Question: at which biaxial strain in the (010) plane does the volume per atom of ReWMo2Se8 (Pmm2) reach 20.11 Å³, within 0.06 Å³? Answered by calculations with PBE+D3(BJ) in VASP 6.6.1. The admissible settings are -2, -1, 0, +1 and +2 %, and no others.

First run, at 0 %: 19.66 Å³. The value so far is too low. Since stretching a crystal usually gives it more volume, the next setting is +2 %, on the side this indicates. It gives 20.24 Å³. Target bracketed by 0 % and +2 %. Next: +1 %, giving 19.95 Å³. Between +1 % and +2 % there is no further setting, and the target of 20.11 Å³ lies between their results. Neither result is within the tolerance. The best available is +2 %, which gives 20.24 Å³. Interpolating linearly gives an estimate of about +1.6 % for the target.